Calculations with PBEsol in GPAW 26.7.0 are used to find the biaxial strain in the (11-20) plane that gives ZrRuSi (P-62m) a volume per atom of 15.865 Å³, with a tolerance of 0.040 Å³. Runs are available at 0, +1, +2 and +3 % and at no intermediate or further settings.

The first calculation is done at 0 % and gives 15.583 Å³. It is known that stretching a crystal usually gives it more volume. With the current value too low, this points to +1 % as the next setting. The run gave 15.774 Å³. The change was in the right direction but too small. Going further, to +2 %, gives 15.966 Å³. No available setting meets the target. The neighbouring settings +1 % and +2 % give results on either side of 15.865 Å³, both outside the tolerance. +1 % comes closest with 15.774 Å³, and linear interpolation places the target at about +1.5 %.